### Biaxial strain in the (001) plane needed for a given strain normal to the plane in GaIn3N4 (Pm)

We search for the biaxial strain in the (001) plane that brings the strain normal to the plane of GaIn3N4 (Pm) to 0.91 %. The tolerance is 0.20 %. All runs use PET-OMAD-S in UPET 0.3.1. Calculations can be done for -2, -1, +1 and +2 % and for no other setting.

A run at +1 % comes first. It gives −0.83 %. So far the result is too low. Since a crystal that is stretched in a plane usually gets thinner across it, the next run uses −1 %. The result is 0.85 %. This result meets the target. The search stops after two runs.